We determine, through calculations with PET-OMAD-S in UPET, the pressure at which the elastic constant C33 of CaMg2Bi2 (P-3m1) equals 75 GPa within 1 GPa. Runs were possible at 0, 1, 2 and 4 GPa and at no other settings, which limits the question to these points.

Starting at 0 GPa, the calculation returns 62 GPa. With the first run at a limit of the range and its value too low, the search could move in one direction only. It turned next to 2 GPa, and the result was 72 GPa. Continuing in the same direction, a run at 4 GPa gives 75 GPa, since the last step had not gone far enough. That is close enough to the target of 75 GPa, and the search is complete after three runs.